**Setting the pressure for a target shortest interatomic distance in HfSi2 (Cmcm)**

For HfSi2 (Cmcm), the goal is a shortest interatomic distance of 2.429 Å, with a tolerance of 0.002 Å. The setting to vary is the pressure, and each run is a PBE calculation in the unnamed code. The available runs cover -2, -1, 0, 3, 7, 15, 30, 50, 75 and 100 GPa and nothing in between.

A first run at 0 GPa returns 2.421 Å. The value so far is too low. Since pressure usually brings the atoms closer together, the next setting to try is -2 GPa, which gives 2.428 Å. The value meets the target of 2.429 Å within the tolerance. The search is complete after two runs.